Calculations in VASP 6.6.1 with PBE are used here. They should find the biaxial strain in the (001) plane at which Al3Ga3As5N (Pmm2) reaches a strain normal to the plane of −1.567 %, within 0.100 %. For this search, the available settings are -1.6, -0.8, +0.8 and +1.6 %. Values in between cannot be calculated.

At +0.8 %, the first run gives −0.752 %.

We know that a crystal that is stretched in a plane usually gets thinner across it. The current value is too high. This points to +1.6 % as the next setting. The result is −1.510 %.

It meets the tolerance. In total the search took two runs.